The aim is the biaxial strain in the (0001) plane at which Mg2Zn2SeS3 (P3m1) has an in-plane stress of 1.668 GPa, to within 0.200 GPa. Calculations use SevenNet-l3i5+D3(BJ) in SevenNet. Runs are restricted to -1.6, -0.8, +0.8 and +1.6 %, and the search is confined to these settings.

The search begins at -1.6 %, with a result of -1.808 GPa. It is known that more stretching needs more tensile stress. Because the current value is too low, the next run used +0.8 % and obtained 0.849 GPa. A linear estimate puts the target at roughly +1.54 %, so the next run is at +1.6 %, the closest setting. It gives 1.657 GPa. That result is within the tolerance, and the search stops after three runs.